The aim is to find the pressure that gives Ag3Sb (Cu3Au type) a change in volume per atom of -8.01 %, to within 0.50 %. Runs with LDA in VASP settle the question. Runs are available only at the following settings: 5, 10, 15 and 20 GPa.

The search starts at 5 GPa, which gives -3.84 %. Since the first value, taken at one end of the available settings, was too high, the remaining candidates all lie on a single side. Next comes 15 GPa, and it gives -9.48 %. The target lies between the results at 5 GPa and 15 GPa, so the next run is at 10 GPa, between the two. It gives -6.90 %. The search ends without a match. Settings 10 GPa and 15 GPa are neighbours, and the target of -8.01 % falls between their results, yet both miss the tolerance. The nearer one is 10 GPa, which gives -6.90 %. Drawing a straight line between the two results puts -8.01 % at roughly 12.2 GPa.